### Screening crystals that contain gold by mean nearest-neighbour distance

The search covers 10 crystals that contain gold. Target: a mean nearest-neighbour distance of 2.570 Å, within 0.020 Å. Each candidate is calculated in turn, with PBE in SIESTA.

Each candidate's mean atomic mass is listed below. No calculation is needed for it.

| candidate | mean atomic mass (u) |
|---|---|
| AlAuO2 (P3m1) | 64.0 |
| Zn2AgAu (Heusler) | 108.9 |
| InAu3 (Pmmn) | 176.4 |
| YAuSn (P6_3mc) | 134.9 |
| InNiAu2Sn2 (Immm) | 134.1 |
| Zn4Ag2AuPt (Pmmm) | 108.7 |
| InAu (rock salt) | 155.9 |
| InNiAu2 (Pmmm) | 141.9 |
| NaAu4Bi2 (R-3m) | 175.5 |
| InAu (CsCl type) | 155.9 |

Earlier results for crystals that contain gold show a trend. Those with a higher mean atomic mass mostly have a larger mean nearest-neighbour distance. This guides the choice. First up: InAu3, with a calculated mean nearest-neighbour distance of 2.979 Å. Too high. InNiAu2Sn2, with a lower mean atomic mass of 134.1 u, comes next. It yields 2.782 Å. That is too high. The next candidate has a lower mean atomic mass: Zn2AgAu, at 108.9 u. It gives 2.731 Å. The result is too high. Next is Zn4Ag2AuPt, with a lower mean atomic mass (108.7 u). It gives 2.725 Å. The value lies above the target. A candidate with a lower mean atomic mass is needed. AlAuO2, at 64.0 u, gives 1.911 Å. The search ends without a match. Based on the results so far and the rule that guided the search, the wanted crystal should have a mean atomic mass between 64.0 u and 108.7 u. No untried candidate falls in that range. The closest result was that of Zn4Ag2AuPt, at 2.725 Å.